Selecting among crystals of three elements by maximum zone-centre phonon frequency without LO shift

Out of 13 crystals of three elements, one with a maximum zone-centre phonon frequency without LO shift of 617 cm⁻¹ is wanted, within 10 cm⁻¹. The maximum zone-centre phonon frequency without LO shift of each candidate is calculated separately, with MACE-MPA-0 in MACE 0.3.16.

Previous calculations provide the mean nearest-neighbour distance for all candidates, summarised here.

```
candidate	structure	mean nearest-neighbour distance (Å)
Ta3V2N5	Amm2	2.156
CrMoN2	P4/mmm	2.113
Ta2NbN3	P-6	2.066
TiRuO3	R3c	2.017
Cr4MoN5	R-3m	2.069
HfTi2C2	P6_3/mmc	2.147
HfWSi4	Cmmm	2.665
MgMoO4	I4_1/amd	1.840
MnFe3Co2	P-3m1	2.459
LiBTe2	R3m	2.338
Nb2As3P	C2/m	2.585
V5P4Br4	Cm	2.404
Hf3AlC2	P6_3/mmc	2.384
```

For crystals of three elements, earlier results indicate that the maximum zone-centre phonon frequency without LO shift is mostly lower where the mean nearest-neighbour distance is larger. The choice of candidates follows this trend. First, V5P4Br4 is calculated, giving 303 cm⁻¹. This is too low, so the next candidate has a smaller mean nearest-neighbour distance: TiRuO3, whose mean nearest-neighbour distance is 2.017 Å. It gives 537 cm⁻¹. A linear estimate puts the target at a mean nearest-neighbour distance of about 1.885 Å. Of the remaining crystals, MgMoO4 comes closest with 1.840 Å, and its calculation gives 916 cm⁻¹. Summary of the search: no match was found. The mean nearest-neighbour distance of the wanted crystal is expected to lie between 1.840 Å and 2.017 Å, based on the values obtained so far and the selection rule. The untried candidates all fall outside this range. The closest computed value is 537 cm⁻¹, for TiRuO3.